# Target band gap of Sn3SeS5 (P3m1) reached through the biaxial strain in the (0001) plane

Calculations with PBEsol in GPAW are used to find the biaxial strain in the (0001) plane at which Sn3SeS5 (P3m1) has a band gap of 0.71 eV, to within 0.01 eV. All calculations were performed on structures relaxed with PBE+D3(BJ). No settings other than -2.25, -1.5, -0.75 and 0 % were considered in the runs.

The first calculation, at −0.75 %, results in 0.64 eV.

Too low a value is obtained, so a second run is made at 0 % to establish the direction. The result is 0.71 eV. The target is thus met within the tolerance after two runs.